This section determines the strain along [010] under uniaxial stress for which the transverse strain of Hf4SiGeSn2O16 (Pmmm) is -0.091 % within 0.020 %. All runs use PET-OMat-S in UPET 0.3.1. Runs are available at -1, -0.5, +0.5 and +1 % and at no intermediate or further settings.

At -0.5 %, the first calculation gives 0.091 %. So far the result is too high. From physics, a crystal that is stretched in one direction usually shrinks across it. Accordingly, +0.5 % was run next, and it gave -0.080 %. Since this is close enough to -0.091 %, the search is complete.